Candidates: 8 films that contain palladium. Target: a work function of 4.534 eV, within 0.040 eV. Method r2SCAN+D3(BJ)-ATM, code unnamed, one candidate per run. Earlier calculations give the mean nearest-neighbour distance of each candidate:

| candidate | crystal structure | film | mean nearest-neighbour distance (Å) |
|---|---|---|---|
| PdGe(001) | Pnma | 6.2 Å | 2.480 |
| PdPt2(110) | I4/mmm | 5.9 Å | 2.722 |
| ZrPd7As2(100) | I4/mmm | 4.0 Å | 2.520 |
| Pd3PtTe4(10-10) | – | 7 Å, Te at the surface | 2.716 |
| Pd3PtTe2Se2(10-10) | – | 7 Å, Se at the surface | 2.671 |
| CuPd3Sn4(10-10) | P-3m1 | 3.6 Å | 2.564 |
| PdPt(101) | P4/mmm | 11.2 Å | 2.737 |
| Pd4Mo(10-11) | R-3m | 7.1 Å | 2.671 |

Earlier results for films that contain palladium show that those with a larger mean nearest-neighbour distance mostly have a larger work function. This guides the choice.

For Pd4Mo(10-11), the first candidate, the work function comes out as 4.783 eV.

Since the value is above the target, a candidate with a smaller mean nearest-neighbour distance follows: CuPd3Sn4(10-10), at 2.564 Å. Result: 4.526 eV.

This is the crystal sought, and the search ends.